Adjusting pressure to reach a set mean nearest-neighbour distance for ZnO (zinc blende)

Search over the pressure for ZnO (zinc blende), target mean nearest-neighbour distance 1.946 Å, tolerance 0.002 Å. Method PBEsol, program Quantum ESPRESSO. Settings that can be run are limited to 0, 3, 6, 9 and 12 GPa.

The first calculation, at 0 GPa, yields 1.971 Å.
So far the value is too high. The next run uses 3 GPa, chosen because pressure usually brings the atoms closer together. It gives 1.958 Å.
The last two runs, joined by a straight line, put the target near 5.8 GPa. At 6 GPa, the nearest setting, the result is 1.946 Å.
That meets the target 1.946 Å within tolerance. Search stopped after three runs.